The search seeks, among 13 crystals of space group P3m1, one with a density of states near the Fermi level of 0.57 states/eV per atom to within 0.01 states/eV per atom, calculating each candidate in turn with PBE in GPAW 26.7.0.

Earlier calculations provide the volume per atom for every candidate, as shown below.

```
candidate  volume per atom (Å³)
PdPtBiSb                   22.3
MnCuSe2                    22.7
CuPd2Sn                    17.0
GaBBi2                     26.8
SiSn2Pb                    33.4
InAuSe2                    29.7
TaNbVC3                    10.6
Cr2WMoN4                    9.2
AlAuSe2                    26.7
HfMoN2                     11.1
Al3CoCu                    14.3
GaAuSe2                    26.9
GePb2C                     25.7
```

Earlier results for crystals of space group P3m1 show that those with a larger volume per atom mostly have a lower density of states near the Fermi level, which guides the choice of candidates.

Starting with TaNbVC3, the result is 0.43 states/eV per atom.

Since the value is too low, Cr2WMoN4 follows, with its smaller volume per atom of 9.2 Å³. The result is 0.57 states/eV per atom.

This crystal is therefore the one sought, and the search ends.